Among 17 crystals that contain cadmium, we look for a minimum direct gap of 2.72 eV, within 0.09 eV, and run LDA in FLEUR MaX-R8.1 on one candidate at a time. The crystal structures stem from an earlier PBE+D3(BJ) relaxation.

For every candidate, we know the mean atomic mass in advance, as the table shows.

| candidate | structure | mean atomic mass (u) |
|---|---|---|
| TiCdCl2O2 | Pmm2 | 43.86 |
| CdPb2I6 | P3m1 | 143.13 |
| CdPbI4 | R-3m | 137.87 |
| ZnCdCl4 | C2/m | 53.27 |
| CdHgCl4 | C2/m | 75.80 |
| CdCl2 | P-4m2 | 61.10 |
| CdI2 | P-3m1 | 122.07 |
| CdHgI2Br2 | P-4m2 | 121.10 |
| CaCdBr4 | C2/m | 78.68 |
| Cd2I3Cl | R-3m | 106.83 |
| CdPbI4 | P3m1 | 137.87 |
| CdHgI4 | P-4m2 | 136.77 |
| CdCl2 | P-3m1 | 61.10 |
| CdTe | wurtzite | 120.00 |
| CdBr2 | P-3m1 | 90.74 |
| CdCl2 | fluorite | 61.10 |
| CdTe | P3m1 | 120.00 |

The search draws on earlier results for crystals that contain cadmium, in which the minimum direct gap is mostly smaller where the mean atomic mass is higher.

We begin with CdHgI4, which gives 1.24 eV.

Too low. The next candidate, CaCdBr4, has a lower mean atomic mass (78.68 u) and yields 2.77 eV.

It is the crystal the search is after, so no further candidate is checked.